Among 10 copper-doped crystals, I looked for one with a substitution energy of 1.700 eV to within 0.070 eV, running SevenNet-0 in SevenNet on one candidate after the other. The table lists the distance to the site's neighbours for each candidate, as obtained in earlier calculations.

| candidate | crystal structure | defect | mean distance to neighbours (Å) |
|---|---|---|---|
| NiPdSiGe | Pmc2_1 | Cu-doped, cell of 32 atoms | 2.479 |
| Ir3Mo | P6_3/mmc | Cu-doped, cell of 24 atoms | 2.753 |
| Zn2SiSnO6 | R3 | Cu-doped, cell of 40 atoms | 2.193 |
| NbSiAs | P4/nmm | Cu-doped, cell of 24 atoms | 2.568 |
| Co3NiSi8 | I4/mmm | Cu-doped, cell of 48 atoms | 2.432 |
| MgZn3O4 | Amm2 | Cu-doped, cell of 32 atoms | 2.013 |
| MgGa2O4 | spinel | Cu-doped, cell of 28 atoms | 2.007 |
| MgIn3Pt2 | R3m | Cu-doped, cell of 24 atoms | 2.770 |
| TiCo2 | cubic Laves | Cu-doped, cell of 24 atoms | 2.361 |
| Pd | fcc | Cu-doped, cell of 27 atoms | 2.769 |

For copper-doped crystals, earlier results link a larger distance to the site's neighbours to a lower substitution energy in most cases. This is used to pick the next candidate.

1. Starting with Cu-doped MgZn3O4, the calculated substitution energy is 2.363 eV.
2. That is too high, so the next pick has a larger distance to the site's neighbours: Cu-doped Zn2SiSnO6, with 2.193 Å. It gives 2.285 eV.
3. To bring the value down, the next candidate has a larger distance to the site's neighbours: Cu-doped TiCo2 (2.361 Å). The result is 0.596 eV.

The closest we got was 2.285 eV for Cu-doped Zn2SiSnO6. Based on the computed values and the rule the search followed, the distance to the site's neighbours we are looking for should lie between 2.193 Å and 2.361 Å. There is no untried candidate in that range, so the search stops here.